To find the crystal among 16 crystals of the CdI2 type whose density is 4.17 g/cm³, within 0.30 g/cm³, the candidates were calculated one by one with UPET at the PET-MAD-S 1.6 level. The following table gives the mean atomic mass of each candidate, which was known before the search.

\begin{tabular}{lr}
\hline
candidate & mean atomic mass (u) \\
\hline
Al2In & 56 \\
Al2Sn & 58 \\
Al2Ga & 41 \\
RhTe2 & 119 \\
V2N & 39 \\
Hg2F & 140 \\
CaSi2 & 32 \\
Mo2N & 69 \\
Ag2O & 77 \\
Cu2Ru & 76 \\
Ta2N & 125 \\
Al2Ge & 42 \\
Zr2S & 72 \\
PdTe2 & 121 \\
Al2Cu & 39 \\
In2F & 83 \\
\hline
\end{tabular}

Earlier results for crystals of the CdI2 type show that those with a higher mean atomic mass mostly also have a higher density, and this trend was used to guide the choice of candidates.

I started with Ag2O, and its density comes out as 9.07 g/cm³.

The value is above the target, so the search moves to a candidate with a lower mean atomic mass. This is CaSi2, whose mean atomic mass is 32 u, and it gives 2.50 g/cm³.

The last two results give a straight line that reaches the target at a mean atomic mass of roughly 43 u, and Al2Ge, whose mean atomic mass of 42 u is nearest among those left, gives 4.19 g/cm³.

Since this result lies within the tolerance, this crystal is the one being looked for, and the search was complete after three runs.